Locating the biaxial strain in the (110) plane at which AlP (zinc blende) attains a given mean nearest-neighbour distance

Using SevenNet-0 in SevenNet 0.13.0, we determined the biaxial strain in the (110) plane required for the mean nearest-neighbour distance of AlP (zinc blende) to equal 2.375 Å within 0.001 Å. Runs are available at -1, -0.5, 0, +0.5 and +1 % and at no other settings.

The first calculation, at 0 %, gave 2.383 Å. The current result was too high, and given that stretching a crystal usually moves its atoms apart, the appropriate next setting was −1 %. This run returned 2.371 Å. The last two results, joined by a straight line, point to about −0.67 %. A calculation at the nearest available setting, −0.5 %, gave 2.377 Å. Although the target of 2.375 Å is bracketed by the results for −1 % and −0.5 %, two neighbouring settings, neither lies within the tolerance, so the search stops without a match. The closest result is 2.377 Å, obtained with −0.5 %. Interpolating linearly, the target would be reached at roughly −0.67 %.